A worked search: matching a target ionisation energy among films with (010) faces

Here we search 11 films with (010) faces for one with an ionisation energy of 5.37 eV, with a tolerance of 0.10 eV. Each step is a PBE calculation in VASP 6.6.1 for a single candidate. The following table collects the mean nearest-neighbour distance of each candidate from earlier calculations.

| candidate | crystal structure | film | mean nearest-neighbour distance (Å) |
|---|---|---|---|
| Ga6As5P(010) | Cm | 18.2 Å | 2.4389 |
| Ga2InN3(010) | Imm2 | 15.0 Å | 1.9760 |
| ZrTiO4(010) | P2_12_12 | 5.1 Å | 1.8753 |
| Al4AsP3(010) | Cm | 5.9 Å | 2.3675 |
| Ga3SbAs2(010) | Imm2 | 18.8 Å | 2.5196 |
| Mg2CdHgTe4(010) | Cm | 7.0 Å | 2.7887 |
| Al2InBi2As(010) | Cm | 4.5 Å | 2.5865 |
| Al4As3P(010) | Cm | 10.0 Å | 2.4120 |
| SiGeO4(010) | P2_12_12 | 7.0 Å | 1.7206 |
| ScGaN2(010) | Pmmn | 6.7 Å | 2.1572 |
| HfO2(010) | Pca2_1 | 5.1 Å | 2.0004 |

Among films with (010) faces, earlier results show that the ionisation energy is mostly lower when the mean nearest-neighbour distance is larger. This guides our choice of candidate. To begin, we take HfO2(010), which gives 7.19 eV. Too high. The next candidate should have a larger mean nearest-neighbour distance, so we take Ga3SbAs2(010), at 2.5196 Å, and get 4.56 eV. From a linear estimate through the last two points, the target lay near a mean nearest-neighbour distance of 2.3597 Å. The nearest candidate left was Al4AsP3(010), with 2.3675 Å. Its result was 5.51 eV. A linear estimate from the last two results suggests a mean nearest-neighbour distance of about 2.3899 Å. Among the crystals still left, Al4As3P(010) is nearest, at 2.4120 Å. Its result is 5.40 eV. This crystal matches the target closely enough, and the search is complete.